The density of HfVSe4 (Pc) is to be brought to 6.836 g/cm³, within 0.008 g/cm³, by choosing the biaxial strain in the (001) plane. Calculations use SevenNet-l3i5 in SevenNet. Only the settings -0.75, 0, +0.75 and +1.5 % are available for calculation.

Starting at 0 %, the result is 6.783 g/cm³.

The search has so far given a value that is too low. We used the fact that stretching a crystal usually lowers its density to choose the next setting. That setting is -0.75 %. The result is 6.837 g/cm³. At -0.75 %, the result of 6.837 g/cm³ meets the target. This required two runs.